## Search among crystals that contain selenium for a crystal with a given effective hole mass

I want to find, among 9 crystals that contain selenium, one with an effective hole mass of 0.181 mₑ, within 0.010 mₑ. I compute the candidates one after another with PBE+D3(BJ) in SIESTA. The crystal structures were relaxed beforehand with PBE.

From earlier calculations I already have the minimum direct gap for every candidate:

```
candidate           minimum direct gap (eV)
Mg3Cd3SeS5 (P3m1)                       1.8
Zn2Cd5HgSe8 (P3m1)                      0.3
MgZn6Se7 (R3m)                          1.4
ZnCdSeS (P3m1)                          0.8
Zn5SeS4 (R3m)                           1.7
Cd7Te2Se2S3 (Imm2)                      0.4
Sb4Te5Se (Cm)                           0.3
Mg2Zn2TeSe3 (Fmm2)                      1.7
MgZnSe2 (P6_3mc)                        1.7
```

Among crystals that contain selenium, a larger minimum direct gap has mostly gone with a larger effective hole mass in earlier results. I let this guide my choice.

1. I begin with MgZnSe2 and obtain an effective hole mass of 0.355 mₑ.
2. The value is above the target. I move to ZnCdSeS, whose minimum direct gap is smaller (0.8 eV), and obtain 0.343 mₑ.
3. Too high. The next candidate has a smaller minimum direct gap: Zn2Cd5HgSe8 (0.3 eV). The result is 0.166 mₑ.
4. Since the result falls short of the target, I choose Cd7Te2Se2S3, with a larger minimum direct gap of 0.4 eV. It yields 0.180 mₑ.

This is the crystal sought. The search is complete.